Take GeO2 (P3_221). We change its biaxial strain in the (0001) plane until the density is 3.95 g/cm³, within 0.01 g/cm³. The calculations are PET-OMat-S, done in UPET 0.3.1. The catch is that runs exist for -1.2, 0, +1.2 and +2.4 % and for nothing in between.

At 0 %, the first run gives 4.02 g/cm³. The value came out too high. What we know is that stretching a crystal usually lowers its density. So +1.2 % is the sensible next step. It gives 3.95 g/cm³. That result falls inside the tolerance. The search ends here, with two runs in total.